Among 9 crystals that contain bismuth, the one with an elastic constant C33 of 58 GPa is to be found, to within 5 GPa. The candidates are calculated one at a time in UPET 0.3.1 with PET-OMat-S. From earlier calculations, the mean nearest-neighbour distance is already available for every candidate. These values are shown below.

| candidate | mean nearest-neighbour distance (Å) |
|---|---|
| Ni2Bi3 (P-3m1) | 2.7513 |
| LaFe2BiO6 (R-3) | 2.0666 |
| RbBiTe2 (P6_3/mmc) | 3.3198 |
| GaIn2BBi4 (P3m1) | 2.7189 |
| RbBiTe2 (R-3m) | 3.3196 |
| LaRuBi2O6 (R3) | 2.1695 |
| LaTiBi2O6 (R3) | 2.1332 |
| LaPb2BiO6 (R-3) | 2.2686 |
| AlPd6BBi (P-6) | 2.4292 |

From earlier results it is known that, for crystals that contain bismuth, the elastic constant C33 is mostly lower when the mean nearest-neighbour distance is larger. This rule, which is limited to crystals that contain bismuth, is followed here.

1. A value of 176 GPa is obtained for AlPd6BBi, the first candidate.
2. The result lies above the target. For this reason RbBiTe2 (P6_3/mmc) is taken next, as its mean nearest-neighbour distance is larger (3.3198 Å). A value of 38 GPa is obtained.
3. From the last two results, a straight line suggests a mean nearest-neighbour distance of about 3.1907 Å. The candidate closest to this is RbBiTe2 (R-3m), with 3.3196 Å, and a value of 39 GPa is found.
4. A smaller mean nearest-neighbour distance should bring the value up, so Ni2Bi3 is chosen, with 2.7513 Å. Its result is 69 GPa.

Here a search is seen to end without a result. The guiding rule and the values obtained so far suggest that the wanted mean nearest-neighbour distance lies between 2.7513 Å and 3.3196 Å. However, no remaining candidate has a mean nearest-neighbour distance in this window, so no further run is made. The closest value, 69 GPa, belongs to Ni2Bi3.